We look for the biaxial strain in the (110) plane at which BaSrHf2O6 (I-42m) has a volume per atom of 14.44 Å³. A deviation of up to 0.04 Å³ is accepted. The calculations use PBE in Quantum ESPRESSO. Calculations are available only at -2, -1, 0, +1 and +2 %.

At +2 %, the first run gives 14.90 Å³.

The current value is too high. From physics, stretching a crystal usually gives it more volume. The search therefore moves to 0 %. This run gives 14.46 Å³.

The result lies within the tolerance. The search took two runs in total.